The search varies the strain along [11-20] under uniaxial stress until the volume per atom of Sb2TeSe2 (R-3m) matches 30.21 Å³ within 0.02 Å³, using rVV10 in the unnamed plane-wave code. Only the settings -2, -1, 0, +1 and +2 % are available for this search.

A first run at 0 % returns 30.02 Å³. The current value is too low. It is known that stretching a crystal usually gives it more volume. This points the search to +2 %, and the run there gives 30.21 Å³. This meets the target of 30.21 Å³ within the tolerance, so no further run follows.